How I picked one of the films with (11-20) faces that contain selenium for its ionisation energy

I searched 11 films with (11-20) faces that contain selenium for an ionisation energy of 5.05 eV, with a tolerance of 0.07 eV, calculating one candidate at a time with HSE06@PBE in GPAW 26.7.0. For the structures I used PBE relaxations done in advance, with a different method from the one used here.

Here is the band gap for each candidate, taken from earlier calculations:

\begin{tabular}{lrrr}
\hline
candidate & crystal structure & film & band gap (eV) \\
\hline
Mg3Se2S(11-20) & P3m1 & 8.3 Å & 3.8 \\
Y2Al2SeO5(11-20) & – & 11 Å, Se at the surface & 3.9 \\
Ge2SnTe2Se(11-20) & P3m1 & 4.2 Å & 1.2 \\
Ca3Se2S(11-20) & P-6m2 & 4.1 Å & 3.5 \\
MgZnSeS(11-20) & P3m1 & 8.1 Å & 3.6 \\
Cd2SeS(11-20) & R3m & 6.4 Å & 2.4 \\
ZnCdSe2(11-20) & P3m1 & 4.2 Å & 3.2 \\
CdPbTeSe(11-20) & R3m & 8.7 Å & 2.3 \\
Cd4SeS3(11-20) & P3m1 & 10.6 Å & 2.3 \\
NaSbSeS(11-20) & R3m & 4.1 Å & 2.5 \\
ZnCdTeSe(11-20) & R3m & 19.7 Å & 1.7 \\
\hline
\end{tabular}

Earlier results for films with (11-20) faces that contain selenium suggest that the ionisation energy is mostly higher when the band gap is larger. That guided my choice. The first candidate is Ca3Se2S(11-20), and its ionisation energy comes out as 5.95 eV. This is too high, so a crystal with a smaller band gap is next: NaSbSeS(11-20), with 2.5 eV. It gives 5.19 eV. With the value too high, the next candidate is CdPbTeSe(11-20), with a smaller band gap (2.3 eV). It yields 5.49 eV. That result for CdPbTeSe(11-20) goes against the trend, so the band gap alone doesn't decide it. I continued from this point. Since the value is too high, the next choice is ZnCdTeSe(11-20), whose band gap is smaller at 1.7 eV. The result is 5.90 eV. That result for ZnCdTeSe(11-20) goes against the trend, so the band gap alone doesn't decide it. I continued from this point. Since the value is too high, the next choice is Ge2SnTe2Se(11-20), whose band gap is smaller at 1.2 eV. The result is 5.04 eV. This crystal is the one I was searching for.